# Screening crystals that contain oxygen for a given density

Question: which of 10 crystals that contain oxygen reaches a density of 6.94 g/cm³, within 0.09 g/cm³? Candidates are taken one by one and calculated with MACE-MPA-0 in MACE. The mean atomic mass of each candidate is already known and is listed below.

```
candidate	structure	mean atomic mass (u)
YScTi2O6	P2_1/c	32.6
GaFeO3	R3c	34.7
InCuO2	P-6m2	52.6
ZnCdSi2O6	R3	33.0
LaYNb2O8	C2	45.1
InCuH2O2	P-4m2	35.4
K2PbO3	Cmcm	55.6
LuAlO3	Imma	50.0
SrNd4PbO8	Amm2	71.4
Ba2SrTi3O9	P-3m1	43.3
```

In previous results for crystals that contain oxygen, the density is mostly higher when the mean atomic mass is higher. That trend guides which candidate to try.

1. For Ba2SrTi3O9, the first candidate, the result is 5.61 g/cm³.
2. The value falls short, so the next choice is K2PbO3, with a higher mean atomic mass of 55.6 u. It comes out at 4.68 g/cm³.
3. Contrary to the rule of thumb, K2PbO3 lands further from the target. The mean atomic mass is clearly not all that counts. We continue. Since the value lies below the target, we take SrNd4PbO8, whose mean atomic mass is higher at 71.4 u. Its result is 6.88 g/cm³.

Since this lies within the tolerance, the search ends with this crystal.